## Finding the strain along [001] under uniaxial stress at which AlInP2 (P-4m2) reaches a given transverse strain

We wish to determine the strain along [001] under uniaxial stress for which AlInP2 (P-4m2) has a transverse strain of 0.20 %, allowing a tolerance of 0.04 %. Each trial is a calculation with GFN1-xTB, carried out in tblite 0.8.0. Only the settings -1, -0.5, +0.5 and +1 % may be used for runs. Intermediate values are not accessible.

At -1 %, the initial run gives 0.37 %.
Because a crystal that is stretched in one direction usually shrinks across it, a result that is too high tells us on which side of the current setting to look. The next run uses -0.5 % and yields 0.19 %.
The result is within the tolerance, so the target of 0.20 % is met and no further runs are needed.